This section determines the strain along [100] under uniaxial stress at which BeO (P4_2/mnm) attains a volume per atom of 7.142 Å³, with a tolerance of 0.008 Å³. All runs use r2SCAN+D3(BJ) in the unnamed code. The available runs are limited to 0, +1.5, +3 and +4.5 %.

The search starts at +1.5 %, where the value is 7.092 Å³.

The value so far is too low. It is known that stretching a crystal usually gives it more volume. The next setting is therefore +4.5 %, on the side this points to. It gives 7.199 Å³.

By a linear estimate, the target lies at about +2.9 %. The closest setting we can use is +3 %, which gives 7.144 Å³.

The tolerance is satisfied. The search therefore ends.